Which pressure gives MgCdNF (P3m1) the lattice parameter a we want

Here's the question. At what pressure does the lattice parameter a of MgCdNF (P3m1) reach 3.538 Å, within 0.005 Å? We answer it with MACE-MPA-0 calculations in MACE 0.3.16. Runs are possible at 0, 1.5, 3 and 6 GPa. That's the full list.

First run: 0 GPa. Result: 3.589 Å.

Our value is too high. Because pressure usually shortens the lattice parameters, the next step is 1.5 GPa. It gives 3.562 Å.

Draw a straight line through the last two runs. It hits the target at about 2.8 GPa. The nearest setting we can use is 3 GPa. There we get 3.536 Å.

This one is within the tolerance. So we are finished. It took three runs.